Among 9 films that contain magnesium, we seek one whose band gap is 1.4 eV, within 0.1 eV. Calculations with PBEsol in VASP 6.6.1 check the candidates one at a time.

Past calculations have worked out the mean nearest-neighbour distance for each of these crystals. The table below collects them.

\begin{tabular}{lrrr}
\hline
candidate & crystal structure & film & mean nearest-neighbour distance (Å) \\
\hline
Mg2Zn(001) & C2/m & 21.3 Å & 2.750 \\
LiMgSn(110) & half-Heusler & 6.7 Å & 2.713 \\
MgAl4(010) & P-1 & 4.7 Å & 2.785 \\
CaMgS2(11-20) & R-3m & 5.7 Å & 2.580 \\
MgCd2HgSe4(010) & Cm & 8.6 Å & 2.569 \\
MgScGaO4(11-20) & R3m & 8.2 Å & 1.933 \\
Mg2ZnO3(001) & Immm & 4.5 Å & 2.075 \\
MgZn2S3(11-20) & P3m1 & 3.9 Å & 2.251 \\
MgF2(110) & rutile & 6.5 Å & 1.930 \\
\hline
\end{tabular}

For films that contain magnesium, earlier results point one way. When the mean nearest-neighbour distance is larger, the band gap is mostly smaller. That helps decide which candidate to try.

First up is MgScGaO4(11-20), with a band gap of 3.0 eV.

The result is above the target. We turn to a crystal with a larger mean nearest-neighbour distance: MgZn2S3(11-20), at 2.251 Å. Its result is 2.9 eV.

That is too high. So the next crystal should have a larger mean nearest-neighbour distance. We pick MgCd2HgSe4(010), with 2.569 Å. It gives 1.4 eV.

This crystal is the one that was sought, and the search stops.